# Films that contain arsenic: selection of a crystal with a given ionisation energy

Among 10 films that contain arsenic, a crystal with an ionisation energy of 5.15 eV ± 0.03 eV is sought. Candidates are calculated one after another using GPAW 26.7.0 at the revPBE level. All structures were relaxed beforehand with PBEsol, and these geometries were kept for the present calculations.

The following values of band gap were taken from earlier calculations on the candidates.

```
candidate        crystal structure                    film  band gap (eV)
Ga2SbAs(11-20)                 R3m                   8.3 Å          0.888
Al3As2P(010)                    Cc                  11.9 Å          1.039
Al6SbAs5(10-10)               P31m                  18.3 Å          1.333
Cd2As3I(001)                  C2/c                   7.8 Å          0.383
MgCd2AsP(11-20)               P3m1                   8.4 Å          0.217
Al3Ga2AsP4(010)                 Cm                   5.8 Å          0.428
Ga5As3P2(010)                   Cm                   3.9 Å          1.771
GaIn2AsP2(100)                Imm2                   8.2 Å          1.243
InBAsP(11-20)                 P3m1                   7.4 Å          0.816
CdGeAs2(110)                     –  8 Å, As at the surface          0.612
```

Among films that contain arsenic, a larger band gap has mostly been found together with a higher ionisation energy in earlier results, and the search is guided accordingly. The search begins with Al6SbAs5(10-10), giving 5.05 eV. As the last result is too low, Ga5As3P2(010), with a larger band gap (1.771 eV), was calculated next and gave 5.15 eV. The result lies within the tolerance, and the crystal is taken as the one that was looked for.